A shear modulus of 12.99 GPa, within 1.00 GPa, is sought among 12 crystals of space group P1. Candidates are calculated one after another with PET-OMat-S+D3(BJ) in UPET. Earlier calculations provide the mean nearest-neighbour distance of all candidates. They are collected in the table below.

\begin{tabular}{lr}
\hline
candidate & mean nearest-neighbour distance (Å) \\
\hline
Bi3Sb3Te3Se4S2 & 2.81 \\
Mg3Zn3Hg2Se4S4 & 2.41 \\
In4Cu4Te3SeS4 & 2.40 \\
YTaBr5Cl3 & 2.49 \\
Te7Se5 & 2.63 \\
YTaBr7Cl & 2.54 \\
Ga3InS6 & 2.28 \\
Ga4InAs2P3 & 2.40 \\
Mg5Zn3Te2Se6 & 2.52 \\
Mg2Cd2HgTe2Se3 & 2.63 \\
Zn10Te3SeS6 & 2.39 \\
BiSb5Te3Se4S2 & 2.80 \\
\hline
\end{tabular}

Among crystals of space group P1, a larger mean nearest-neighbour distance mostly goes with a lower shear modulus, according to earlier results. The search made use of this.

The search starts with Zn10Te3SeS6. The result is 29.02 GPa. This exceeds the target. Te7Se5 is chosen next, since its mean nearest-neighbour distance of 2.63 Å is larger. The result is 13.93 GPa. This crystal is the one sought. The search needed two runs in total.